Among 14 lithium vacancies, the search looks for one whose defect formation energy comes to 3.306 eV, give or take 0.200 eV, calculating candidates one by one with PBEsol in Quantum ESPRESSO.

For every candidate, the maximum shift of a host atom is known from previous calculations, as the following table shows.

```
candidate  crystal structure                                                               defect  max. shift of a host atom (Å)
Li4AgF5                 C2/m                           Li vacancy (5-fold site), cell of 29 atoms                           0.22
Li3N                  P6/mmm                           Li vacancy (6-fold site), cell of 31 atoms                           0.54
LiAl                    R-3m  Li vacancy, +2% biaxial strain in the (111) plane, cell of 31 atoms                           0.23
LiCu3O2                 R-3m                                         Li vacancy, cell of 23 atoms                           0.11
Li2NbSbO6                R-3                                         Li vacancy, cell of 39 atoms                           0.10
Li3Au                  Fm-3m                 Li vacancy (next to 4 Au and 4 Li), cell of 31 atoms                           0.74
LiPd7                  Fm-3m                                         Li vacancy, cell of 31 atoms                           0.02
NaLiNb2O6                 R3                                         Li vacancy, cell of 39 atoms                           0.15
Li7NbO6                   R3                           Li vacancy (site 2 of 3), cell of 27 atoms                           0.39
LiMgSb          half-Heusler                                         Li vacancy, cell of 23 atoms                           0.51
LiH2N                    I-4                          Li vacancy (14-fold site), cell of 31 atoms                           0.50
LiTaO3                   R3c                                         Li vacancy, cell of 39 atoms                           0.14
LiNbO3                   R3c                                         Li vacancy, cell of 39 atoms                           0.14
LiO                    P-62m                           Li vacancy (site 1 of 2), cell of 35 atoms                           0.16
```

Among lithium vacancies, the maximum shift of a host atom and the defect formation energy tend to move in opposite directions in earlier results, so a larger maximum shift of a host atom points to a lower defect formation energy. This helps decide where to look.

The search starts with the Li vacancy in LiMgSb, which gives 0.509 eV. The result falls short, which calls for a crystal with a smaller maximum shift of a host atom. The choice falls on the Li vacancy in Li4AgF5, at 0.22 Å, and the calculation gives 4.862 eV. Joining the last two results with a straight line points to a maximum shift of a host atom of about 0.32 Å. Among those still untried, the Li vacancy in Li7NbO6 (0.39 Å) is nearest, and its result is 3.832 eV. Drawing a straight line through the two latest results suggests a maximum shift of a host atom of roughly 0.48 Å. The nearest remaining candidate is the Li vacancy in LiH2N, at 0.50 Å, which yields 3.426 eV. This is within the tolerance of the target value, so this crystal is the answer.